### Finding the shear strain between [010] and [001] that gives AlGaSbP (Pmm2) a prescribed minimum direct gap

The minimum direct gap of AlGaSbP (Pmm2) is to be brought to 0.411 eV, with a tolerance of 0.005 eV, by varying the shear strain between [010] and [001]. All values are obtained from PBE calculations in GPAW. The calculations were performed on structures previously relaxed with PBEsol. Calculations can be carried out at the following settings only: 0, +2.25, +4.5 and +6.75 %.

First, the calculation is carried out at 0 %. The result is 0.430 eV. A result that is too high was obtained at the extreme setting used first. Hence only the settings on the remaining side need be considered. With +2.25 %, the value 0.425 eV is found. A straight-line estimate from the last two runs gives approximately +8.6 %. The nearest possible setting, +6.75 %, is taken, and a value of 0.338 eV results. The results at +2.25 % and +6.75 % bracket the target. A run is therefore made at +4.5 %, between the two, and 0.412 eV is found. This value is accepted, as it lies within the tolerance of the target.